### Which of the crystals of three elements has the required elastic constant C12

Using CP2K at the PBE level, we looked for a crystal among 10 crystals of three elements whose elastic constant C12 is 111.42 GPa, within 3.00 GPa, one calculation at a time.

The table gives the mean nearest-neighbour distance of each candidate, taken from earlier calculations.

```
candidate,structure,mean nearest-neighbour distance (Å)
Ba3BiAs,P6_3/mmc,3.3206
Sn3PbS4,R-3m,2.9467
GaInP2,P-4m2,2.4569
GePb2C,P3m1,2.4787
SrCuSb,half-Heusler,2.9645
ZrWTe8,P422,2.8905
InAlN2,P3m1,1.9693
Sc3TlN,Pm-3m,2.4223
CsHgF3,cubic perovskite,2.5398
ScAlN2,P3m1,1.9521
```

Going by earlier results for crystals of three elements, candidates with a larger mean nearest-neighbour distance should mostly have a lower elastic constant C12, so the choice is made on that basis.

1. The search starts with Sn3PbS4, giving 27.54 GPa.
2. Below the target, hence a smaller mean nearest-neighbour distance: ScAlN2, with 1.9521 Å, gives 112.00 GPa.

That identifies the crystal sought, and no further candidates are needed.